We look for a crystal with a volume per atom of 32.6 Å³, allowing 0.5 Å³. There are 11 candidates, all crystals that contain mercury. The calculations use LDA in ABINIT, one candidate at a time.

The table below gives the known mean atomic mass of each candidate.

| candidate | structure | mean atomic mass (u) |
|---|---|---|
| Ba2SrHg3 | P-3m1 | 160.7 |
| BaSr2Hg3 | P-3m1 | 152.4 |
| Zn2HgS3 | P3m1 | 71.3 |
| HgPbO2 | R-3m | 109.9 |
| Cd2HgTeS2 | P3m1 | 102.9 |
| Be2HgS3 | P3m1 | 52.5 |
| BaHgO2 | R-3m | 92.5 |
| Cd2HgS3 | P3m1 | 86.9 |
| HgCdSe2 | R3m | 117.7 |
| BaHg | CsCl type | 169.0 |
| Mg2HgS3 | P3m1 | 57.6 |

Among crystals that contain mercury, earlier results link mean atomic mass and volume per atom. A higher mean atomic mass mostly means a larger volume per atom. We pick candidates on that basis. First candidate: HgCdSe2. Result: 27.5 Å³. Too low. Next is Ba2SrHg3, whose mean atomic mass is higher (160.7 u). The result is 31.4 Å³. This is too low, so we need a higher mean atomic mass. BaHg has 169.0 u. Its result is 32.8 Å³. This is the crystal we were looking for.